This search goes through 10 point defects in crystals that contain barium to find one whose defect formation energy is -1.9 eV, within 0.2 eV. Candidates are run one at a time with r2SCAN+rVV10 in the unnamed plane-wave code. The following table gives the maximum shift of a host atom for each candidate, as obtained in earlier calculations.

| candidate | crystal structure | defect | max. shift of a host atom (Å) |
|---|---|---|---|
| BaSnP2O8 | C2/m | O interstitial, cell of 37 atoms | 1.04 |
| Ba2ZrTiO6 | Fm-3m | Ti vacancy, cell of 39 atoms | 0.12 |
| Ba2HfTiO6 | Fm-3m | Ti interstitial, cell of 41 atoms | 0.44 |
| BaS2 | C2/c | S vacancy, cell of 23 atoms | 0.64 |
| BaAg2O2 | I4_1/amd | Ag vacancy, cell of 29 atoms | 0.20 |
| Ba3Nb2ZnO9 | P-3m1 | O vacancy (next to 1 Nb and 1 Zn), cell of 29 atoms | 0.59 |
| Ba3SrMo4O16 | P1 | O vacancy (site 16 of 16), cell of 23 atoms | 0.20 |
| Ba2ScPbO6 | Fm-3m | Sc-on-Ba antisite, cell of 30 atoms | 0.96 |
| BaO2 | Pnma | O vacancy (site 1 of 2), cell of 23 atoms | 1.11 |
| BaAlGeF | P4/nmm | F vacancy, cell of 31 atoms | 0.18 |

Among point defects in crystals that contain barium, a larger maximum shift of a host atom has mostly gone with a lower defect formation energy in earlier results, and the search uses this to choose the next candidate.

Our first calculation, for the Ti interstitial in Ba2HfTiO6, gives a defect formation energy of 5.1 eV.

That is too high, so the next candidate has a larger maximum shift of a host atom: the Sc-on-Ba antisite in Ba2ScPbO6, with 0.96 Å. It gives -1.9 eV.

This is the crystal the search was looking for.